Calculations with PBE, performed in VASP, are used to locate the biaxial strain in the (100) plane at which TiTaO4 (Cmmm) has a strain normal to the plane of -0.27 %, within 0.06 %. Calculations are available only at the following settings: -1.5, -0.75, +0.75 and +1.5 %.

A first calculation at +1.5 % yields -0.55 %. It is well established that a crystal that is stretched in a plane usually gets thinner across it. As the current result was too low, the setting +0.75 % was the sensible next choice, and it returned -0.28 %. With this result inside the tolerance, the search is complete after two runs.